Among 11 point defects in crystals that contain titanium, we want one whose change in volume per atom is −1.1 %, within 0.2 %. The change in volume per atom is calculated for each candidate in turn, with PBEsol in the unnamed plane-wave code.

For each candidate, the distance to the site's neighbours from earlier calculations is listed below.

| candidate | crystal structure | defect | mean distance to neighbours (Å) |
|---|---|---|---|
| TiN | rock salt | Gd-doped, cell of 32 atoms | 2.2399 |
| Ti3Al | P6_3/mmc | W-doped, cell of 24 atoms | 2.8195 |
| Ti3PtSi4 | Pm | Mo-doped, cell of 32 atoms | 2.5747 |
| TiO2 | P4_2/mnm | Lu-doped, cell of 24 atoms | 2.1521 |
| SrTiO3 | I4/mcm | Ru-doped, cell of 40 atoms | 2.7173 |
| Hf2TiN3 | P2_1/m | C-doped, cell of 24 atoms | 2.2169 |
| ZrTiN2 | C2 | Sn-doped, cell of 32 atoms | 2.1783 |
| BaTiO3 | Amm2 | Gd-doped, cell of 40 atoms | 2.1967 |
| TiAl3 | I4/mmm | Mn-doped, cell of 36 atoms | 2.7743 |
| Hf3TiN4 | C2/m | O-doped, cell of 48 atoms | 2.2935 |
| Ti | hcp | Mg-doped, cell of 36 atoms | 2.9000 |

Earlier results for point defects in crystals that contain titanium show that a larger distance to the site's neighbours mostly goes with a smaller change in volume per atom. We use that to guide the choice. For the first candidate, Sn-doped ZrTiN2, the change in volume per atom is 2.0 %. That is too high, so we move to a crystal with a larger distance to the site's neighbours: Ru-doped SrTiO3, at 2.7173 Å. It gives −1.3 %. So this is the one, and the search ends here.